**Finding a crystal with a target longitudinal speed of sound among crystals of three elements**

Here we search among 16 crystals of three elements for a crystal with a longitudinal speed of sound of 4.103 km/s, give or take 0.200 km/s. Each candidate is calculated separately with PBEsol in the unnamed code.

We can draw on earlier calculations here, since they give the mean nearest-neighbour distance of every candidate. The table that follows summarizes them.

<table>
<tr><th>candidate</th><th>structure</th><th>mean nearest-neighbour distance (Å)</th></tr>
<tr><td>Ti2GaMo</td><td>P4/mmm</td><td>2.7013</td></tr>
<tr><td>Hg3PbTe4</td><td>P-43m</td><td>2.8720</td></tr>
<tr><td>LiGaS2</td><td>I-42d</td><td>2.3126</td></tr>
<tr><td>Ga2In3As5</td><td>Imm2</td><td>2.5101</td></tr>
<tr><td>HfTi2C3</td><td>P-3m1</td><td>2.1898</td></tr>
<tr><td>MgAu2P</td><td>Cmcm</td><td>2.5865</td></tr>
<tr><td>Y2Si2O7</td><td>C2/m</td><td>1.7444</td></tr>
<tr><td>Sc3AlN4</td><td>P-6m2</td><td>2.0899</td></tr>
<tr><td>In5Sb4As</td><td>R3m</td><td>2.7635</td></tr>
<tr><td>Hf2CN4</td><td>P-3m1</td><td>1.7143</td></tr>
<tr><td>Ni2SnBi</td><td>P-6m2</td><td>2.5608</td></tr>
<tr><td>ScGaAu</td><td>P6_3mc</td><td>2.6711</td></tr>
<tr><td>Cu6PtRh</td><td>P-6m2</td><td>2.5546</td></tr>
<tr><td>ZnCuO2</td><td>P3m1</td><td>1.9412</td></tr>
<tr><td>Na3CrF6</td><td>P-31c</td><td>2.0186</td></tr>
<tr><td>NiPd2Sn</td><td>P4/mmm</td><td>2.7472</td></tr>
</table>

To choose among the candidates, we rely on earlier results for crystals of three elements. In those, a larger mean nearest-neighbour distance has mostly been accompanied by a lower longitudinal speed of sound. To get started, we calculate HfTi2C3 and obtain 7.912 km/s. The result is too high. Following our rule, we turn to Hg3PbTe4, which has a larger mean nearest-neighbour distance of 2.8720 Å, and obtain 2.404 km/s. Estimate by straight line: mean nearest-neighbour distance ≈ 2.6616 Å. Next ScGaAu (2.6711 Å): 4.191 km/s. That is close enough to 4.103 km/s, which makes this crystal the one we wanted. We needed three runs to find it.